I wanted to find out which of 14 crystals that contain cadmium had an electronic permittivity of 5.1, within 0.2. The candidates were calculated one at a time with PBE in Quantum ESPRESSO.

The following table gives the minimum direct gap of the candidates, which had been calculated earlier.

```
candidate	structure	minimum direct gap (eV)
Ca3CdF8	Pm-3m	5.09
CdHClO	P6_3mc	2.45
BaCdF4	P4/mmm	3.92
Zn3CdF8	Pm-3m	3.15
KCdF3	cubic perovskite	4.52
Mg2ZnCdS4	I-42m	2.27
MgCd2S3	P3m1	1.49
CdF2	rutile	2.85
Al2CdS4	spinel	2.44
RbScCdN2	P-4m2	1.32
CdCO3	R-3c	3.58
CaCdF4	P4/mmm	4.23
CdZnS2	Pmn2_1	1.38
BeCdSi2P4	I-4	1.45
```

The choice was guided by earlier results for crystals that contain cadmium, in which a larger minimum direct gap was mostly found together with a lower electronic permittivity. First, Zn3CdF8 was calculated, giving an electronic permittivity of 2.8. This was too low, so a crystal with a smaller minimum direct gap was chosen next: Mg2ZnCdS4, whose minimum direct gap was 2.27 eV. It gave 5.0. Since this was close enough to 5.1, this crystal was the one looked for and the search ended after two runs.